This search looked for the biaxial strain in the (001) plane that brought the volume per atom of Ti3SiO8 (P2/m) to 9.63 Å³, with a tolerance of 0.02 Å³, using PBEsol in VASP. Calculations could be carried out only at -3.6, -2.4, -1.2 and 0 %.

The first run, at -2.4 %, gave 9.52 Å³. The current value was too low, and stretching a crystal usually gives it more volume. Accordingly, -1.2 % was chosen as the next setting. Its run gave 9.63 Å³. This value was accepted as within the tolerance, which ended the search.